Sought: one of 9 crystals of space group Cmcm that contain oxygen with a density of 4.168 g/cm³, within 0.100 g/cm³. Candidates are calculated one at a time with r2SCAN in GPAW 26.7.0.

Each candidate is listed with its known mean atomic mass:

| candidate | mean atomic mass (u) |
|---|---|
| ZnPtO3 | 62 |
| TaFeO4 | 50 |
| MnSO4 | 25 |
| NaHO | 13 |
| CaSO4 | 23 |
| NaSbO3 | 39 |
| CaIrS2O | 62 |
| VFeO4 | 28 |
| KTaO3 | 54 |

Earlier results for crystals of space group Cmcm that contain oxygen show that a higher mean atomic mass mostly goes with a higher density. This guides the choice of candidates.

1. The search starts with TaFeO4, which gives 6.391 g/cm³.
2. Too high. Next is a crystal with a lower mean atomic mass: VFeO4, at 28 u. It gives 3.975 g/cm³.
3. The result lies below the target, so NaSbO3 is tried next, as its mean atomic mass is higher (39 u). It gives 5.657 g/cm³.

After three runs, no crystal was found. The results so far and the guiding rule place the mean atomic mass of the wanted crystal between 28 u and 39 u. None of the remaining candidates lies in this interval. The nearest value was that of VFeO4, 3.975 g/cm³.